For BaTiO3 (R3m), we looked for the strain along [0001] under uniaxial stress at which the mean nearest-neighbour distance was 2.0616 Å, give or take 0.0004 Å. We ran PBE in VASP 6.6.1 at one setting after another. We restricted ourselves to -2, -1, 0, +1 and +2 %, because no calculations could be carried out at any other setting.

We began with a run at +1 %, which gave 2.0555 Å. That was too low. To learn which way the value changed, we ran a second calculation at +2 %, which gave 2.0533 Å. A straight line through the last two runs reached the target at about -1.8 %. The nearest setting available was -2 %, which gave 2.0616 Å. Since this was close enough to the target of 2.0616 Å, no further runs were needed.